## Searching crystals that contain gallium for a target band gap

Goal: a band gap of 2.22 eV, within 0.09 eV, among 12 crystals that contain gallium. Candidates are calculated singly with PBEsol in CP2K. The geometries are those obtained by relaxing each crystal with r2SCAN.

The mean atomic mass of each candidate is already known and is listed below.

| candidate | mean atomic mass (u) |
|---|---|
| LaGa2BiO6 (I-42m) | 58.3 |
| GaInO3 (C2/m) | 46.5 |
| AlGa5N6 (R3) | 38.3 |
| Ga2Au (antifluorite) | 112.1 |
| AlGa4InN6 (P3m1) | 42.1 |
| LuGa2Ni2 (I4/mmm) | 86.4 |
| Ga4In2Sb3N3 (Cm) | 76.3 |
| Ga5AsP3N (Imm2) | 53.0 |
| AlGaRu2 (P4/mmm) | 74.7 |
| Al2Ga2SnO8 (C2/m) | 33.9 |
| Sc3Al3Ga2Ir (P-62m) | 60.8 |
| Al2Ga3As5 (I-4m2) | 63.8 |

Earlier results for crystals that contain gallium show that those with a higher mean atomic mass mostly have a smaller band gap. This guides the choice of the next candidate. We start with AlGaRu2 and obtain 0.00 eV. Too low, so we move to a lower mean atomic mass. For Al2Ga2SnO8, with 33.9 u, the result is 2.84 eV. A straight line through the last two points reaches the target at a mean atomic mass near 42.8 u. Closest among the rest is AlGa4InN6, with 42.1 u, giving 0.82 eV. Joining the last two results by a straight line gives a mean atomic mass of about 36.4 u. Among those left, AlGa5N6, at 38.3 u, is nearest. Its result is 2.18 eV. This is the crystal sought. It was found after four runs.